## Screening of crystals of space group P3m1 by shear modulus

This search looked among 10 crystals of space group P3m1 for one with a shear modulus of 21.72 GPa, within 3.00 GPa, calculating one candidate after another with SevenNet-0 in SevenNet 0.13.0.

Each candidate's mean nearest-neighbour distance, known from previous calculations, is shown in the table below.

| candidate | mean nearest-neighbour distance (Å) |
|---|---|
| YAlInN3 | 2.2603 |
| Mg3TeS2 | 2.5222 |
| CdHgS2 | 2.5853 |
| Al3NiAg | 2.4955 |
| CrFe8W3 | 2.4263 |
| TiTaNb2Co8 | 2.4926 |
| Mn3Ni2PtSb3 | 2.5553 |
| TaVCN | 2.1391 |
| Nb2WCN2 | 2.2159 |
| Co3Cu4Pt | 2.5150 |

The choice was guided by earlier results for crystals of space group P3m1, in which a larger mean nearest-neighbour distance mostly went with a lower shear modulus.

The search began with TiTaNb2Co8, which gave 48.13 GPa.

The result was too high. Next came CdHgS2, with a larger mean nearest-neighbour distance of 2.5853 Å, which gave 12.30 GPa.

From the last two results, a linear estimate placed the target near a mean nearest-neighbour distance of 2.5609 Å. The candidate closest to this, Mn3Ni2PtSb3 with 2.5553 Å, gave 22.19 GPa.

This was the crystal that was sought, and the search stopped after three runs.